Calculations with r2SCAN, performed in VASP 6.6.1 for one candidate at a time, are used to find which of 9 crystals that contain gallium has a band gap of 2.9 eV to within 0.1 eV. The geometries were taken from an earlier relaxation with PBEsol.

Known values of the mean atomic mass are listed for each candidate in the table below.

```
candidate    structure  mean atomic mass (u)
Al2Ga2SbAs3         C2                  67.5
Ga3AlN4             Pm                  36.5
Y6AlGaC2        P4/mmm                  65.4
Ga5InAs5N         P3m1                  71.0
AlGaAsN           Pmm2                  46.4
Ga2In2GeTe5        R3m                 108.0
AlGaAg2O4           Pc                  47.1
AlGa4Sb5            Cm                  91.5
ScGa2InN4         R-3m                  44.4
```

Earlier results for crystals that contain gallium show that those with a higher mean atomic mass mostly have a smaller band gap. This guides the choice of candidates.

1. Y6AlGaC2 is calculated first. Its band gap is 0.0 eV.
2. Since the result is too low, the search moves to a lower mean atomic mass. The candidate Ga3AlN4, whose mean atomic mass is 36.5 u, gives 2.9 eV.

This crystal therefore meets the target of 2.9 eV, and the search concludes after two runs.